Search over pressure for a chosen lattice parameter a of Ga2InBN4 (P3m1)

Target: a lattice parameter a of 3.07 Å for Ga2InBN4 (P3m1), within 0.01 Å. Calculations with r2SCAN in the unnamed code search over pressure. Only the settings 0, 4, 8 and 12 GPa are available for runs.

Run one: 0 GPa, with 3.14 Å. So far the result is too high, and pressure usually shortens the lattice parameters. The search therefore moves to 4 GPa: 3.11 Å. On a straight line through the last two points, the target lies at about 9.3 GPa. A run at the nearest setting, 8 GPa, gives 3.09 Å. A straight line through the last two runs reaches the target at about 12.0 GPa. The nearest available setting, 12 GPa, gives 3.07 Å. That is close enough to 3.07 Å, within tolerance, so no further run is made.